The strain along [0001] under uniaxial stress at which PtSn (NiAs type) reaches a target density

This entry records a search for the strain along [0001] under uniaxial stress that brings the density of PtSn (NiAs type) to 12.86 g/cm³, with a tolerance of 0.01 g/cm³. Each run uses r2SCAN in VASP 6.6.1. Runs can be carried out at -1.5, -1, -0.5 and 0 %, and nowhere in between.

The initial calculation, at 0 %, returns 12.80 g/cm³. At this stage the result is too low. It is known that stretching a crystal usually lowers its density, so the search moved to −0.5 %, which gave 12.83 g/cm³. On a linear estimate from the two latest runs, the target lies near −1.00 %. The nearest setting is −1 %, giving 12.86 g/cm³. The result is within the tolerance, and no further runs are needed.